At what pressure does the mean nearest-neighbour distance of TiO2 (Fd-3m) reach 1.8129 Å, to within 0.0020 Å? This is answered with a series of MACE-MPA-0 calculations in MACE 0.3.16. The workflow supports runs at the following settings only: 0, 1.5, 3 and 4.5 GPa.

A first calculation at 0 GPa returns 1.8229 Å.

Because pressure usually brings the atoms closer together and the current value is too high, the workflow selects 3 GPa as the next setting. It returns 1.8016 Å.

The last two runs, joined by a straight line, point to about 1.4 GPa. Running at the nearest available setting, 1.5 GPa, gives 1.8119 Å.

With this value inside the tolerance, the workflow finishes.

For reference, the runs are tabulated below in the sequence in which they were made.

```
pressure (GPa)  mean nearest-neighbour distance (Å)
0                                            1.8229
3                                            1.8016
1.5                                          1.8119
```